## Searching among point defects in crystals that contain aluminium for a set value of defect formation energy

The goal is to find, among 12 point defects in crystals that contain aluminium, a crystal with a defect formation energy of 0.9 eV. A deviation of 0.1 eV is accepted. The defect formation energy of each candidate is computed separately with PET-OMat-S in UPET. Earlier calculations provide one maximum shift of a host atom per candidate. The table lists these values.

```json
[
  {"candidate": "Al2Cu", "crystal structure": "CdI2 type", "defect": "Cu vacancy, cell of 26 atoms", "max. shift of a host atom (Å)": 0.06},
  {"candidate": "AlGaInP3", "crystal structure": "P3m1", "defect": "Ga-on-P antisite (next to 1 Al and 3 Ga), cell of 24 atoms", "max. shift of a host atom (Å)": 0.15},
  {"candidate": "Al3InSb2As2", "crystal structure": "Pmm2", "defect": "In vacancy, cell of 31 atoms", "max. shift of a host atom (Å)": 0.59},
  {"candidate": "ScAl2GaO6", "crystal structure": "R3", "defect": "H interstitial, cell of 41 atoms", "max. shift of a host atom (Å)": 0.21},
  {"candidate": "AlGaIn2N4", "crystal structure": "P3m1", "defect": "In-on-Ga antisite (site 2 of 2), cell of 48 atoms", "max. shift of a host atom (Å)": 0.17},
  {"candidate": "Al8NiCuMo2", "crystal structure": "P4/mmm", "defect": "Cu-on-Mo antisite (next to 8 Al and 2 Cu), cell of 24 atoms", "max. shift of a host atom (Å)": 0.08},
  {"candidate": "AlMo3", "crystal structure": "Pm-3n", "defect": "Al-on-Mo antisite, cell of 32 atoms", "max. shift of a host atom (Å)": 0.03},
  {"candidate": "BaAl9Fe2", "crystal structure": "P6/mmm", "defect": "Al vacancy (10-fold site), cell of 23 atoms", "max. shift of a host atom (Å)": 0.09},
  {"candidate": "Al5Fe3", "crystal structure": "P4/mmm", "defect": "Al vacancy (site 3 of 3), cell of 31 atoms", "max. shift of a host atom (Å)": 0.30},
  {"candidate": "GaAlN2", "crystal structure": "P3m1", "defect": "Al vacancy (site 1 of 3), cell of 47 atoms", "max. shift of a host atom (Å)": 0.24},
  {"candidate": "MnAlCu2", "crystal structure": "Heusler", "defect": "Cu-on-Mn antisite, cell of 32 atoms", "max. shift of a host atom (Å)": 0.02},
  {"candidate": "AlBN2", "crystal structure": "P3m1", "defect": "N vacancy (1-fold site), cell of 35 atoms", "max. shift of a host atom (Å)": 0.27}
]
```

Earlier results for point defects in crystals that contain aluminium show that those with a larger maximum shift of a host atom mostly have a higher defect formation energy. This trend guides the choice of candidates.

Candidate one is the In vacancy in Al3InSb2As2. Its calculated defect formation energy is 2.2 eV.

The target is lower than this result. A candidate with a smaller maximum shift of a host atom is therefore chosen. The Al vacancy in Al5Fe3, at 0.30 Å, gives 2.4 eV.

The result for the Al vacancy in Al5Fe3 runs against the rule. Clearly maximum shift of a host atom is not the only factor. To lower the result, the H interstitial in ScAl2GaO6 is tried, with a smaller maximum shift of a host atom of 0.21 Å. It gives 1.4 eV.

A straight line through the last two results puts the target at a maximum shift of a host atom of about 0.17 Å. Of the crystals left, the In-on-Ga antisite in AlGaIn2N4 comes nearest with 0.17 Å, and it gives 0.9 eV.

This crystal fulfils the target of 0.9 eV. The search is complete.